In this exercise we ask at which pressure the mean nearest-neighbour distance of CoCuAgSn (F-43m) reaches 2.6278 Å, within 0.0030 Å. We answer it with PBEsol calculations in GPAW. Keep in mind that results can be obtained for 0, 2.5, 7.5 and 10 GPa only, so those are the settings we can check.

The first run, at 0 GPa, gives 2.6721 Å. The value so far is too high. Since pressure usually brings the atoms closer together, the next setting should be 7.5 GPa. It gives 2.6288 Å. This meets the target of 2.6278 Å within the tolerance, which took two runs in all.